I wanted one of 12 crystals of three elements with a mean nearest-neighbour distance of 2.2995 Å, within 0.0300 Å. The candidates were calculated one by one with SevenNet-0 in SevenNet 0.13.0. Here are the candidates with their known mean atomic mass:

```
candidate         structure  mean atomic mass (u)
InCuO2                 P3m1                  52.6
Na3InO2                Pmmm                  36.0
CuInS2             P6_3/mmc                  60.6
MgTiO3                  R32                  24.0
MgZrO3                  R3c                  32.7
CaZn5O6                  R3                  38.6
MgSiSb2               I-42d                  74.0
VIrO3                   R3c                  58.2
FeAsO3                  R3m                  35.8
BaInF3     cubic perovskite                  61.8
Al5Cu3Ag2              C2/m                  54.1
Pb6SeS5                C2/m                 123.5
```

Looking at earlier results for crystals of three elements, those with a higher mean atomic mass tend to have a larger mean nearest-neighbour distance. I used that to pick candidates. First up: FeAsO3, with a mean nearest-neighbour distance of 1.8682 Å. That's below the target. Next is MgSiSb2, whose mean atomic mass is higher at 74.0 u, and it gives 2.6744 Å. The linear estimate from the last two results is a mean atomic mass of about 56.2 u. VIrO3 comes closest among those left, with 58.2 u, and gives 2.0199 Å. Drawing a straight line through the previous two points, the target should be near a mean atomic mass of 64.9 u. The nearest remaining candidate is BaInF3, at 61.8 u, which gives 2.6071 Å. That's above the target. Next is CuInS2, whose mean atomic mass is lower at 60.6 u, and it gives 2.2696 Å. This one meets the target of 2.2995 Å, so the search ends here after five runs.